A search for maximum zone-centre phonon frequency without LO shift among crystals of four elements

Here we search 10 crystals of four elements for a maximum zone-centre phonon frequency without LO shift of 2144.0 cm⁻¹, to within 100.0 cm⁻¹. Each candidate is calculated in turn with HSE06+D3(BJ), using the unnamed plane-wave code. Each candidate's volume per atom is available from earlier work, summarised here:

```
candidate          volume per atom (Å³)
PH13C16O2 (P-1)                   9.547
As2TeH4C (P2_1/c)                18.111
H4C9N2O (C2/m)                    9.766
GaInSeS2 (Cmc2_1)                22.423
H3C8N2O2 (P2_1)                  10.894
SnH9C3I (P2_1/m)                 13.304
H4C4NO (C2/c)                     9.303
H5C5N3O (P-1)                     9.586
Zn2SiGeSe6 (R3)                  20.672
La2SeCl2F2 (R-3m)                21.735
```

In earlier results for crystals of four elements, a lower maximum zone-centre phonon frequency without LO shift mostly came with a larger volume per atom, so the volume per atom serves as a guide.

1. The search opens with SnH9C3I, and the result is 3182.1 cm⁻¹.
2. The result is above the target. Moving to a larger volume per atom, we try As2TeH4C (18.111 Å³), which gives 2212.1 cm⁻¹.

That matches 2144.0 cm⁻¹ closely enough, so this crystal is the one.